Crystals of space group P2/m: which one has the wanted formation energy

This search covers 10 crystals of space group P2/m. The goal is a formation energy of -0.7320 eV/atom, within 0.0600 eV/atom. Each candidate is calculated in turn with PBEsol in GPAW.

The following values of the mean nearest-neighbour distance were calculated earlier. There is one per candidate.

```
candidate   mean nearest-neighbour distance (Å)
BiSb                                      2.964
BaSrHfSnO6                                2.200
TaW3Si8                                   2.619
ZrHf2N2                                   2.256
VW3Si8                                    2.566
TaNbMo2                                   2.740
NbMoAs4                                   2.567
NbW3Si8                                   2.620
HfTiMo2                                   2.689
Ca4Li5Al3                                 3.020
```

Earlier results for crystals of space group P2/m show a trend. Those with a larger mean nearest-neighbour distance mostly have a higher formation energy. This trend guides the choice of candidates. The search starts with TaNbMo2. The result is -0.0943 eV/atom. The value exceeds the target. The search moves to a smaller mean nearest-neighbour distance. VW3Si8 has 2.566 Å and gives -0.4658 eV/atom. The result is above the target. The next candidate should have a smaller mean nearest-neighbour distance. That is ZrHf2N2, at 2.256 Å, which gives -1.5814 eV/atom. The search ends here without a match. Based on the results so far and the rule that guided the search, the wanted crystal should have a mean nearest-neighbour distance between 2.256 Å and 2.566 Å. None of the untried candidates falls in that range. The closest result was that of VW3Si8, at -0.4658 eV/atom.